At which share of Sn replaced by Ag does the volume per atom of In2AuSn2 (I4mm) reach 22.859 Å³, within 0.200 Å³? This is determined here through PET-OMAD-S calculations in UPET. Results can be obtained at 0, 25, 50, 75 and 100 %. Intermediate or additional settings are not available.

The search begins at 50 %, which gives 21.573 Å³.
Since the value is too low and the direction is not yet known, 75 % is tried next. The result is 20.398 Å³.
A linear estimate from the last two results places the target near 23 %. At 25 %, the closest setting available, the value is 22.779 Å³.
The value is sufficiently close to the target of 22.859 Å³, and the search is complete after three runs.